## Searching crystals that contain hafnium for a given band gap

The band gap is to be 3.77 eV, within 0.20 eV, for one of 10 crystals that contain hafnium. Candidates are calculated singly with rev-vdW-DF2, using VASP. Before these calculations, the structures were relaxed with PBE.

Each candidate's mean atomic mass is already available and is listed here.

| candidate | mean atomic mass (u) |
|---|---|
| HfPtGe2 (Pmn2_1) | 130 |
| BaSrHf2O6 (P4/mmm) | 68 |
| HfTi2Ta3N6 (Pmm2) | 75 |
| Zr3HfS8 (I-42m) | 59 |
| Sr3Hf2O7 (I4/mmm) | 61 |
| HfTiPb2O6 (P4mm) | 74 |
| Zr3HfO8 (I-42m) | 48 |
| HfCrCN (R3m) | 64 |
| Zr3HfO8 (Amm2) | 48 |
| ZrHfTa2Si4 (Pmm2) | 93 |

Earlier results suggest that, for crystals that contain hafnium, a higher mean atomic mass usually comes with a smaller band gap, so we choose accordingly.

Starting with HfTiPb2O6, the calculated band gap is 2.49 eV.

Since the value falls short of the target, we choose a lower mean atomic mass: Sr3Hf2O7 (61 u), which gives 3.64 eV.

This crystal therefore meets the requirement, which ends the search.